Which of 13 crystals of space group Pm-3m has a density of 3.37 g/cm³, within 0.30 g/cm³? We calculate the density for one candidate at a time, with MACE-MPA-0 in MACE. For guidance, the table gives the mean atomic mass of every candidate, already known.

```
candidate	mean atomic mass (u)
Ca3SbAs	63.38
Sc3InN	52.74
Sc3GaN	43.72
BaCd3Te4	123.12
Ca3MgO4	26.07
Fe9Co7	57.20
Pb4Te3S	155.46
Sc3HfN4	46.17
Y3InN	79.11
La3InN	109.11
Ga3InB	66.96
Ta4Si3C	102.51
GdPd3B	97.46
```

For crystals of space group Pm-3m, earlier results link a higher mean atomic mass mostly to a higher density. The next candidate is chosen accordingly.

Sc3HfN4 comes first and gives 6.72 g/cm³. Above target. The next candidate, Ca3MgO4, has a lower mean atomic mass of 26.07 u and gives 3.28 g/cm³. That matches the target of 3.37 g/cm³, so this crystal is the one sought. The search ends after two runs.